Among 13 crystals of space group C222, a crystal is sought whose Young's modulus equals 44 GPa to within 2 GPa. Candidates are calculated one after the other with Stillinger-Weber in LAMMPS. The table below gives, for each candidate, the volume per atom from earlier calculations.

```
candidate     volume per atom (Å³)
Cd6TeSeS4                   26.711
Zn5Te2SeS2                  23.960
CdHg2Se3                    27.992
Zn3Te2S                     25.454
Hg5TeSe2S2                  27.893
CdHg2Te3                    33.792
CdHg2S3                     25.033
Zn6Te4SeS                   25.987
Zn3Te2Se                    26.461
ZnCd3HgTe4Se                31.455
ZnCdHgSe3                   26.079
Hg6Te4SeS                   31.178
Zn5TeSeS3                   22.119
```

The choice is guided by earlier results for crystals of space group C222, in which those with a larger volume per atom mostly have a lower Young's modulus.

The search begins with Zn5Te2SeS2, which gives 82 GPa. As the value exceeds the target, the next candidate is chosen with a larger volume per atom. This is ZnCd3HgTe4Se (31.455 Å³), which yields 54 GPa. Since the value is too high, a candidate with a larger volume per atom follows, namely CdHg2Te3 with 33.792 Å³. The calculation gives 43 GPa. This crystal is therefore the one sought, and the search ends.